## Finding the biaxial strain in the (001) plane that gives Sr2ZrSnO6 (C2/m) a desired mean nearest-neighbour distance

The question here is at which biaxial strain in the (001) plane the mean nearest-neighbour distance of Sr2ZrSnO6 (C2/m) reaches 2.1907 Å, within 0.0009 Å. Calculations with PBE in VASP 6.6.1 are used to answer it. Calculations are available only at the following settings: -0.75, 0, +0.75 and +1.5 %.

We begin at 0 % and obtain 2.1784 Å. The value so far is too low. Since stretching a crystal usually moves its atoms apart, the next setting to try is +0.75 %, which gives 2.1843 Å.

The last two runs, joined by a straight line, suggest about +1.56 %. We therefore try +1.5 %, the nearest available setting, which gives 2.1904 Å. That is close enough to the target of 2.1907 Å, and the search stops.